At what thickness of a film with (100) faces is the density of states near the Fermi level of Hf3Ge2 (P4/mbm) equal to 0.761 states/eV per atom, within 0.030 states/eV per atom? r2SCAN calculations in the unnamed code give the answer. The structures used here are PBEsol relaxations. Runs are possible only at the following settings: 3.5, 7.1, 10.6 and 14.2 Å.

A run at 7.1 Å yields 1.003 states/eV per atom. The value is above the target. With one run the direction is unknown, so a second run follows at 14.2 Å. It gives 0.676 states/eV per atom. With the target between 7.1 Å and 14.2 Å, 10.6 Å is tried next. It gives 0.751 states/eV per atom. The result lies within the tolerance, so no further run is needed.